The target was a maximum zone-centre phonon frequency without LO shift of 295 cm⁻¹ for MgBr2 (CdI2 type), within 1 cm⁻¹, reached by varying the biaxial strain in the (0001) plane. The calculations used PBE+D3(BJ) in GPAW 26.7.0. Runs were possible only at -1, -0.5, 0, +0.5 and +1 %.

At 0 %, the first run gave 303 cm⁻¹.

Since the result was too high and the direction was not yet known, a run at +1 % was added. It returned 295 cm⁻¹. The tolerance was met at this point, and the search for 295 cm⁻¹ was complete.